Finding the thickness of a film with (100) faces that gives NbVO5 (Pmn2_1) the wanted band gap

The band gap of NbVO5 (Pmn2_1) depends on the thickness of a film with (100) faces. Target: 1.66 eV, tolerance 0.04 eV. Each run is a PBE calculation in GPAW 26.7.0. The run grid is fixed at 3.7, 5.6, 7.4 and 9.3 Å. Points between these settings cannot be run.

We begin at 5.6 Å and get 2.16 eV.

Too high. The direction is not yet known. A probe at 3.7 Å gives 2.38 eV.

The change made it worse. We reverse and run at 7.4 Å. It gives 2.07 eV.

Moving the right way, but not yet there. Next run: 9.3 Å. It gives 1.66 eV.

The target was 1.66 eV. This result is within the tolerance, so the search stops.